At what biaxial strain in the (010) plane does the mean nearest-neighbour distance of MnZnPI (Cm) reach 2.4366 Å, within 0.0006 Å? Calculations with PBE in GPAW are used to answer this. Calculations are available only at 0, +0.75, +1.5 and +2.25 %.

A first calculation at +0.75 % gives 2.4330 Å. So far the value is too low. The next setting, +1.5 %, is chosen on the side indicated by the fact that stretching a crystal usually moves its atoms apart, and it gives 2.4368 Å. This run is within the tolerance, and the search concludes after two runs. By interpolation, the setting for exactly 2.4366 Å is about +1.461 %.